The task is to pick, from 10 antimony-doped crystals, a crystal whose substitution energy is −0.45 eV, within 0.10 eV. The substitution energy is computed with SevenNet-l3i5 in SevenNet 0.13.0, one candidate after another.

For each candidate we already have the change in volume per atom from earlier calculations:

```json
[
  {"candidate": "PbO2", "crystal structure": "Pa-3", "defect": "Sb-doped, cell of 24 atoms", "change in volume (%)": -2.3},
  {"candidate": "SiO2", "crystal structure": "R32", "defect": "Sb-doped, cell of 27 atoms", "change in volume (%)": 5.0},
  {"candidate": "Si7Sn", "crystal structure": "I-42m", "defect": "Sb-doped, cell of 32 atoms", "change in volume (%)": -0.2},
  {"candidate": "Li2GePbSe4", "crystal structure": "I-4", "defect": "Sb-doped, cell of 32 atoms", "change in volume (%)": -0.1},
  {"candidate": "Si6Ge3Sn2C", "crystal structure": "P1", "defect": "Sb-doped, cell of 48 atoms", "change in volume (%)": 0.9},
  {"candidate": "Li6LaYBi4", "crystal structure": "P2/m", "defect": "Sb-doped, cell of 24 atoms", "change in volume (%)": -0.8},
  {"candidate": "Si2GeSn", "crystal structure": "P3m1", "defect": "Sb-doped, cell of 36 atoms", "change in volume (%)": 0.0},
  {"candidate": "CdZnS2", "crystal structure": "P3m1", "defect": "Sb-doped, cell of 32 atoms", "change in volume (%)": 2.4},
  {"candidate": "Mg4Se3S", "crystal structure": "R3m", "defect": "Sb-doped, cell of 32 atoms", "change in volume (%)": 1.8},
  {"candidate": "SnGeSiC", "crystal structure": "P3m1", "defect": "Sb-doped, cell of 36 atoms", "change in volume (%)": 0.4}
]
```

For antimony-doped crystals, earlier results show that those with a larger change in volume per atom mostly have a higher substitution energy. That helps decide which candidate to try next.

The first candidate is Sb-doped Si7Sn, with a substitution energy of 0.32 eV. Too high, so the next choice is Sb-doped Li6LaYBi4, whose change in volume per atom is smaller at −0.8 %. The result is −0.46 eV. That does it: Sb-doped Li6LaYBi4 gives −0.46 eV, close enough to −0.45 eV. The search took two runs.